The question was at which pressure the lattice parameter a of SiGe3C2 (P3m1) reached 3.114 Å, within 0.002 Å. It was answered with GFN1-xTB calculations in tblite 0.8.0. Runs were available for 0, 1, 2 and 3 GPa, and only for these.

A first run was made at 1 GPa. It gave 3.125 Å. It is known that pressure usually shortens the lattice parameters. With the value too high, 2 GPa was chosen next and gave 3.113 Å. The result lay within the tolerance of the target, so no further runs were made.